**Locating a target volume per atom within crystals that contain oxygen**

Objective: identify which of 10 crystals that contain oxygen has a volume per atom of 13.542 Å³, within 0.300 Å³. The volume per atom is calculated for one candidate at a time with SevenNet-l3i5 in SevenNet.

The mean atomic mass of each candidate is already known and is listed below.

| candidate | structure | mean atomic mass (u) |
|---|---|---|
| TiGe2SnO6 | Amm2 | 40.78 |
| Ge2SnS2O4 | P1 | 43.57 |
| Si6GeSnO16 | Immm | 25.66 |
| Hf2SnO6 | P-3m1 | 63.52 |
| ZnIn4CdO8 | F-43m | 54.65 |
| AlFeO3 | R-3 | 26.16 |
| Mg3Zn2O5 | C2/m | 28.37 |
| SrCu2O3 | Pmmn | 43.78 |
| Ba2SrCdFe2O6 | C2/m | 56.86 |
| NiO | rock salt | 37.35 |

Earlier results for crystals that contain oxygen show that those with a higher mean atomic mass mostly have a larger volume per atom. This guides the choice of candidates.

For Si6GeSnO16, the first crystal calculated, the volume per atom comes out as 8.738 Å³.

Since the value falls short of the target, the search moves to a higher mean atomic mass. SrCu2O3, at 43.78 u, gives 13.605 Å³.

This crystal is the one sought, and the search ends.